# Matching a prescribed longitudinal speed of sound within a set of crystals of the CsCl type

Which of 10 crystals of the CsCl type has a longitudinal speed of sound of 3.967 km/s, within 0.100 km/s, is settled here by calculating the candidates one after another with PBEsol in VASP. The table below lists the volume per atom of each candidate, taken from earlier calculations.

| candidate | volume per atom (Å³) |
|---|---|
| CePt | 21.54 |
| AlRu | 13.18 |
| KBr | 30.49 |
| CaPd | 20.91 |
| LiSc | 20.54 |
| KI | 37.88 |
| KCl | 26.15 |
| ScZn | 18.01 |
| ThBi | 29.35 |
| TiFe | 12.35 |

The choice of the next candidate draws on earlier results for crystals of the CsCl type: there, a larger volume per atom mostly accompanies a lower longitudinal speed of sound.

With CePt as the first candidate, the result is 3.141 km/s. The result is too low, so the next candidate should have a smaller volume per atom: ScZn, at 18.01 Å³, which gives 5.372 km/s. From a straight line through the last two points, a volume per atom of about 20.23 Å³ should meet the target. The nearest candidate left is LiSc, at 20.54 Å³, giving 5.578 km/s. With LiSc, the result departs from the target rather than approaching it, so volume per atom does not account for everything. The search proceeds. To bring the value down, the next candidate is CaPd, whose volume per atom is larger at 20.91 Å³. The result is 3.953 km/s. This crystal is therefore the one that was sought.